Among 11 crystals of space group R-3m, I looked for one with an elastic constant C33 of 88.4 GPa to within 10.0 GPa. The calculations were done with PBEsol in the unnamed plane-wave code, one candidate at a time.

From earlier calculations, the mean nearest-neighbour distance of each candidate is already known. Here they are:

\begin{tabular}{lr}
\hline
candidate & mean nearest-neighbour distance (Å) \\
\hline
NaAsSe2 & 2.7676 \\
NaCrS2 & 2.5055 \\
ZrSn3Te8 & 2.9165 \\
ZrTaC2 & 2.2527 \\
AlInAu2O4 & 2.0419 \\
ZrSn3Se8 & 2.7005 \\
GaInSb2 & 2.8930 \\
ZrSn3S8 & 2.5706 \\
La2Ag17 & 2.8093 \\
ThGa2C & 2.0998 \\
Mg2GaIn3O8 & 2.0451 \\
\hline
\end{tabular}

In earlier results for crystals of space group R-3m, the ones with a larger mean nearest-neighbour distance were mostly the ones whose elastic constant C33 was lower, and that guided the order of the search. Starting with ZrSn3Se8, the result was 57.2 GPa. Since the result is below the target, I moved to a smaller mean nearest-neighbour distance and took ZrSn3S8 (2.5706 Å), which gave 77.5 GPa. Drawing a straight line through the last two results, the target should lie near a mean nearest-neighbour distance of 2.5009 Å. The closest remaining candidate is NaCrS2 (2.5055 Å), which gave 94.7 GPa. That matches the target of 88.4 GPa within the tolerance, so this is the crystal I was looking for. It took three runs to find it.